**Density of Ir (fcc) as a function of pressure**

For Ir (fcc), the question is which pressure gives a density of 23.3 g/cm³ within 0.1 g/cm³. Each run is a PET-OMAD-S calculation in UPET. Calculations are available only at 0, 5, 10 and 15 GPa.

At 0 GPa, the starting point, the result is 22.7 g/cm³. The last result is too low. As pressure raises the density, the next candidate is 5 GPa, whose run gives 23.0 g/cm³.

A straight line through the last two runs reaches the target at about 10.0 GPa. The nearest available setting, 10 GPa, gives 23.3 g/cm³. This satisfies the tolerance. No more settings are tried.